Which share of Sc replaced by Ga gives Sc2O3 (R-3c) a band gap of 4.2 eV, within 0.1 eV? Calculations with HSE06 in the unnamed code settle this. We relax the crystal structures with PBE before these calculations. We can run the calculations only at 0, 37.5, 50, 75 and 100 %.

At 37.5 %, the first calculation yields 5.6 eV. Since the value is too high and one point gives no direction, we add a run at 75 %, which yields 4.8 eV. The last step goes the right way but not far enough, so we continue to 100 %. It gives 4.1 eV. This lies within the tolerance, so the search stops here after three runs.